At which shear strain between [11-20] and [1-100] does the band gap of MgTe (wurtzite) reach 2.35 eV, within 0.01 eV? Calculations with PBEsol in FLEUR answer this. The structures were relaxed with r2SCAN before these calculations. Runs are possible only at 0, +1.5, +3 and +4.5 %.

A first calculation at +4.5 % yields 2.24 eV. At the extreme setting of the first run, the value is too low. This leaves settings on one side only. The search moves to +3 %. It gives 2.28 eV.

The linear estimate from the last two runs is about +0.4 %. The next run uses the nearest available setting, 0 %, and gives 2.34 eV. At 0 %, the value of 2.34 eV meets the target of 2.35 eV.